The task is to find the thickness of a hydrogen-capped film with (110) faces at which SnC (zinc blende) has an ionisation energy of 4.689 eV, to within 0.020 eV. The calculations use PBE+D3 in VASP. The crystal structures were relaxed beforehand with PBEsol, a different method from the one used for the values here. The runs were limited to 3.6, 5.3, 7.1 and 8.9 Å, and any answer has to be chosen from among these settings.

At 7.1 Å, the starting point, the result is 4.579 eV. The value is below the target. One run alone does not show the direction, so we try 5.3 Å next and obtain 4.687 eV. This meets the target within the tolerance, and the search stops after two runs.